Target: an elastic constant C44 of 19 GPa within 2 GPa. Candidates: 11 crystals that contain sodium. Calculations: MACE-MPA-0+D3(BJ), MACE 0.3.16, one at a time. Values of formation energy from earlier calculations are as follows.

| candidate | structure | formation energy (eV/atom) |
|---|---|---|
| Na4BrCl3 | I4/mmm | -1.9813 |
| NaCaIn3P4 | P-43m | -0.2870 |
| NaN3 | R-3m | -0.2677 |
| NaLaHf2O6 | P4/mmm | -3.4872 |
| Na2TaNbO6 | Fm-3m | -2.7139 |
| NaLiTaNbO6 | R3 | -2.7566 |
| NaLaZr2O6 | P4/mmm | -3.3135 |
| NaLaTi2O6 | P4/mmm | -3.2641 |
| NaNbO3 | R-3 | -2.6149 |
| NaLiTe | P4/nmm | -1.0382 |
| Na2TaNbO6 | P4/mmm | -2.7128 |

In earlier results for crystals that contain sodium, the elastic constant C44 is mostly lower where the formation energy is higher. This is used to select among the candidates.

Run 1, NaLiTaNbO6: 61 GPa. Too high. Next candidate, higher in formation energy: NaLiTe (-1.0382 eV/atom), with 9 GPa. Too low, so a crystal with a lower formation energy is next: Na4BrCl3, with formation energy -1.9813 eV/atom. It gives 12 GPa. Since the last result is too low, the next candidate has a lower formation energy: NaNbO3, at -2.6149 eV/atom, giving 27 GPa. No crystal found. The formation energy sought lies between -2.6149 eV/atom and -1.9813 eV/atom, as follows from the results so far and the rule guiding the search. None of the remaining untried candidates has a formation energy there. Closest value: 12 GPa, for Na4BrCl3.